The search looks among 17 crystals that contain iridium for one with a density of 11.444 g/cm³, within 0.500 g/cm³. Candidates are calculated one by one with PET-OMat-S in UPET. The table lists the known mean atomic mass of every candidate.

| candidate | mean atomic mass (u) |
|---|---|
| CoIrSi2 (Pmc2_1) | 77 |
| HfIr2 (cubic Laves) | 188 |
| NiPtIr2 (Pmmm) | 160 |
| Mn4RhIr3Si4 (Pm) | 84 |
| IrO2 (Pa-3) | 75 |
| CuPt4Ir (I422) | 173 |
| TaIrSn (half-Heusler) | 164 |
| CoNi2IrSi4 (P2_1/m) | 60 |
| Ti2IrSi2 (P4/mbm) | 69 |
| LaIr2 (cubic Laves) | 174 |
| Mn2Ir7 (P-31m) | 162 |
| Ni3IrSi3Ge (Pm) | 66 |
| Ir3RuSi8 (C2/m) | 75 |
| Al6CuIr (P-6m2) | 52 |
| PdIrGe2 (P2_1/c) | 111 |
| FeNiIr2 (P-6m2) | 125 |
| Ni2Pd2Ir4Si5Ge3 (Pm) | 91 |

The choice among crystals that contain iridium is guided by earlier results. Within crystals that contain iridium, a higher mean atomic mass mostly comes with a higher density.

A first calculation for Mn2Ir7 yields 19.009 g/cm³. The result exceeds the target. Mn4RhIr3Si4, whose mean atomic mass is lower at 84 u, follows and gives 10.030 g/cm³. A straight line through the last two results puts the target at a mean atomic mass of about 96 u. Ni2Pd2Ir4Si5Ge3 comes nearest among those left, at 91 u, and gives 10.323 g/cm³. With the value too low, the next candidate is PdIrGe2, with a higher mean atomic mass (111 u). It yields 11.340 g/cm³. The target is met by PdIrGe2, at 11.340 g/cm³, after four runs.